**Search over pressure for a target mean nearest-neighbour distance of BaZrO3 (cubic perovskite)**

Which pressure gives BaZrO3 (cubic perovskite) a mean nearest-neighbour distance of 2.231 Å, within 0.001 Å? Runs with LDA in Quantum ESPRESSO 7.5 settle it. You can run the calculation at 0, 1.5, 3 and 4.5 GPa, but at no other setting.

At 1.5 GPa, the first result is 2.242 Å. The current result is too high. Because pressure usually brings the atoms closer together, the step goes to 3 GPa. It gives 2.236 Å.

A linear estimate based on the last two runs gives about 4.3 GPa. The closest setting available is 4.5 GPa, with 2.231 Å. That meets the target 2.231 Å within the tolerance. Search complete after three runs.

All runs described above appear below in the order in which they were carried out.

\begin{tabular}{lr}
\hline
pressure (GPa) & mean nearest-neighbour distance (Å) \\
\hline
1.5 & 2.242 \\
3 & 2.236 \\
4.5 & 2.231 \\
\hline
\end{tabular}